**Finding a crystal with a given Young's modulus among crystals of space group Cm that contain sulfur**

Which crystal has a Young's modulus of 80.04 GPa, within 2.00 GPa? There are 12 crystals of space group Cm that contain sulfur to choose from. We calculate the Young's modulus for one at a time, with SevenNet-0 in SevenNet 0.13.0. Each candidate's formation energy is known from earlier calculations and is shown in the table.

```
candidate      formation energy (eV/atom)
MgCd4HgSeS5                       -0.6673
Zn3Be3Se2S4                       -0.8475
Zr4Se3S5                          -1.4331
SnPb2SeS2                         -0.5054
In2Se2S                           -0.5270
Cd3Pb3Te3Se2S                     -0.4494
Be3HgS4                           -0.6904
Hf2Sn2SeS7                        -0.9596
ZnCd2HgS4                         -0.5400
Cd4TeSeS2                         -0.5780
Cd3Pb3Te3SeS2                     -0.4432
Ag4GeCS6                          -0.0158
```

To choose, we look at earlier results for crystals of space group Cm that contain sulfur. There, a lower Young's modulus mostly goes with a higher formation energy.

First we calculate Zn3Be3Se2S4. This gives 90.01 GPa. This is too high. So we pick a crystal with a higher formation energy: Be3HgS4, with -0.6904 eV/atom. It gives 80.70 GPa. This matches the target of 80.04 GPa, so this crystal is the answer.